This section locates, by PBE calculations in VASP 6.6.1, the thickness of a film with (110) faces for which the band gap of MgO (rock salt) equals 2.03 eV within 0.04 eV. Calculations are available only at 4.5, 10.5, 16.5 and 22.5 Å.

A first run at 16.5 Å returns 2.10 eV.
The result lies above the target. To establish the direction, a second run at 4.5 Å is needed, and it gives 1.22 eV.
Since the results at 4.5 Å and 16.5 Å bracket the target, we run at 10.5 Å, between the two, and obtain 2.01 eV.
This result lies within the tolerance, which ends the search after three runs.